## Selection of a crystal by maximum zone-centre phonon frequency without LO shift from crystals of four elements

Which of 9 crystals of four elements has a maximum zone-centre phonon frequency without LO shift of 191 cm⁻¹, within 20 cm⁻¹? To answer this, MACE-MPA-0 calculations in MACE were run for one candidate at a time. For reference, the candidates' mean nearest-neighbour distances from earlier calculations were as follows.

| candidate | structure | mean nearest-neighbour distance (Å) |
|---|---|---|
| Al3CoNiCu | Pm | 2.4826 |
| Sr2TaBiO6 | I4/m | 2.1661 |
| GaIn5SbAs5 | Cm | 2.6394 |
| Hf2TiVO8 | Cmm2 | 1.9805 |
| ZrZn4Sb2As2 | P4/mmm | 2.6932 |
| Sr3Ti2PbO9 | P4/mmm | 2.1433 |
| TiMoSiC | P6_3mc | 2.2197 |
| GdYCuO4 | Cmcm | 2.1305 |
| RbYSO | Pmm2 | 2.4581 |

The choice of candidates followed a trend seen in earlier results for crystals of four elements: where the mean nearest-neighbour distance was larger, the maximum zone-centre phonon frequency without LO shift was mostly lower. First, Sr2TaBiO6 was calculated. Its maximum zone-centre phonon frequency without LO shift came out as 731 cm⁻¹. Above target, so the search moved to a larger mean nearest-neighbour distance: ZrZn4Sb2As2 (2.6932 Å) gave 203 cm⁻¹. This was the crystal sought, and the search for 191 cm⁻¹ ended after two runs.